The aim of this search is to identify, among 14 films that contain gallium, one whose ionisation energy equals 6.355 eV to within 0.060 eV. Each candidate was calculated individually with SIESTA 5.4.2 at the optB88-vdW level. All calculations used structures that had been relaxed beforehand with PBE. For reference, the values of band gap obtained in earlier calculations are summarised below for all candidates.

| candidate | crystal structure | film | band gap (eV) |
|---|---|---|---|
| LiGaSe2(11-20) | R3m | 6.1 Å | 1.4 |
| GaInAs2(11-20) | P3m1 | 6.3 Å | 0.9 |
| BaGa2As2(010) | P2_1/c | 20.2 Å | 0.7 |
| BaLaGaO4(100) | I4mm | 6.0 Å | 1.1 |
| ScAlGaN3(010) | Imm2 | 8.8 Å | 2.0 |
| Ga2SbAs(11-20) | R3m | 4.2 Å | 1.2 |
| Al2GaP3(010) | Cc | 11.7 Å | 1.3 |
| AlGaInP3(010) | Imm2 | 6.0 Å | 0.5 |
| GaN(10-10) | wurtzite | 11.2 Å | 1.5 |
| NaGaSe2(101) | I4/mcm | 7.4 Å | 2.0 |
| LiGaS2(110) | I-42d | 8.0 Å | 2.8 |
| Al2Ga3P5(11-20) | R3m | 3.9 Å | 2.1 |
| AlGa2As3(010) | Imm2 | 18.3 Å | 1.0 |
| AlGa2SbAs2(11-20) | P3m1 | 6.3 Å | 0.4 |

Previous results for films that contain gallium show a general tendency for the ionisation energy to be higher when the band gap is larger, and candidates were chosen with this in mind.

For Al2GaP3(010), taken first, the result is 5.593 eV. The value lies below the target. The next candidate, Al2Ga3P5(11-20), has a larger band gap of 2.1 eV and yields 5.822 eV. Since the result is too low, a candidate with a larger band gap was selected, namely LiGaS2(110) (2.8 eV), which gives 6.396 eV. Its value matches the target of 6.355 eV within the tolerance, so this is the crystal being looked for.